Which crystal has an elastic constant C12 of 113 GPa, within 5 GPa? There are 13 crystals of space group P31m to choose from. We calculate the elastic constant C12 for one at a time, with PET-OMat-S in UPET.

We already know the mean nearest-neighbour distance of every candidate from earlier calculations. The values are as follows.

| candidate | mean nearest-neighbour distance (Å) |
|---|---|
| ZnCd5SeS5 | 2.495 |
| GaIn5P6 | 2.498 |
| Ga6AsN5 | 2.017 |
| AlIn5N6 | 2.063 |
| Al6AsN5 | 1.952 |
| Al2In3BN6 | 1.832 |
| Al2Ga3InN6 | 1.947 |
| Ta2Nb3WC3N3 | 2.196 |
| Al3GaB2Sb6 | 2.470 |
| Sc5AlN6 | 2.065 |
| Mg5CdTe5Se | 2.735 |
| Al2GaIn3N6 | 1.976 |
| Ga3InSb2N6 | 2.034 |

Earlier results for crystals of space group P31m show that those with a larger mean nearest-neighbour distance mostly have a lower elastic constant C12. We use this to choose the next candidate.

The first candidate is Ga6AsN5. Its elastic constant C12 comes out as 86 GPa. Too low. We move to a smaller mean nearest-neighbour distance and choose Al2In3BN6 (1.832 Å). This gives 116 GPa. For Al2In3BN6 we get 116 GPa. This is close enough to 113 GPa. In total we made two runs.